The question is which of 14 crystals that contain antimony reaches a density of 5.91 g/cm³, with a tolerance of 0.09 g/cm³. PBE+D3 calculations in CP2K test one candidate at a time.

Known for all candidates is the mean atomic mass, listed here:

| candidate | mean atomic mass (u) |
|---|---|
| MgSbSe3 (R-3) | 77 |
| Al3Sb2As (P3m1) | 67 |
| Bi3SbTe3Se2S (Cm) | 132 |
| AlGaSbAs (P3m1) | 73 |
| BiSb3Se6 (Cm) | 105 |
| LiAgSnSbAs (Pmm2) | 86 |
| GaIn3SbAs3 (Pmm2) | 95 |
| MgSnSb2 (Ima2) | 97 |
| SrBiSbO6 (P312) | 57 |
| Ga2In2SbAs2P (C2) | 84 |
| Al6Sb5As (Cm) | 70 |
| In2SbP (P3m1) | 96 |
| AlIn3SbAs3 (R3m) | 90 |
| Sb2S3 (Pnma) | 68 |

For crystals that contain antimony, earlier results show that the density is mostly higher when the mean atomic mass is higher, so the next candidate is chosen with that in mind.

Calculated first, BiSb3Se6 gives a density of 6.26 g/cm³. Since the value is too high, MgSnSb2 follows, with its lower mean atomic mass of 97 u. The result is 5.82 g/cm³. It is therefore the crystal that was sought, and no further candidates need checking.